Determination of the number of layers that sets the ionisation energy of MoS2 (P6_3/mmc)

The aim is to find the number of layers at which MoS2 (P6_3/mmc) has an ionisation energy of 5.94 eV, within 0.03 eV. The ionisation energy is calculated with PBE in CP2K. The structures used here come from a prior relaxation with PBE+D3(BJ). The available settings are restricted to 1, 2, 3 and 5 layers.

Run 1 is made at 2 layers. Result: 5.44 eV.

This is below the target. One run does not show which direction raises the value, so a second run is made at 3 layers. It gives 5.34 eV.

Wrong direction. The next setting, 1 layer, lies on the opposite side and yields 5.95 eV.

This meets the target of 5.94 eV within the tolerance, and the search is complete after three runs.

Below, the complete sequence of runs is given as a table, from first to last.

```
layers  ionisation energy (eV)
2                         5.44
3                         5.34
1                         5.95
```